### Si5Ge3 (P-43m): the mean nearest-neighbour distance as a function of the biaxial strain in the (111) plane

At which biaxial strain in the (111) plane does the mean nearest-neighbour distance of Si5Ge3 (P-43m) reach 2.449 Å, within 0.001 Å? Calculations with GFN1-xTB in tblite are used to find out. Runs can be performed at -1.2, 0, +1.2 and +2.4 % and at no other settings.

The search begins at 0 %, which gives 2.437 Å. The current result is too low, and stretching a crystal usually moves its atoms apart. This points to +2.4 % as the next setting. The run there gives 2.450 Å. With the target at 2.449 Å, the result falls within the tolerance. The search therefore stops.